### Finding the pressure that gives InBSb2 (P3m1) a chosen lattice parameter a

We want the pressure at which InBSb2 (P3m1) has a lattice parameter a of 3.98 Å. A deviation of up to 0.01 Å is acceptable. The calculations use r2SCAN+SOC in the unnamed code. Only the settings 0, 1.5, 3 and 4.5 GPa are open to us.

The search starts at 0 GPa, which gives 4.11 Å.

At this point the value is too high. A known fact helps here: pressure usually shortens the lattice parameters. It points the search toward 3 GPa. The value for 3 GPa is 4.02 Å.

By a linear estimate, the target lies at about 4.3 GPa. The nearest setting available is 4.5 GPa, which yields 3.99 Å.

The result is close enough to 3.98 Å. The search is complete after three runs.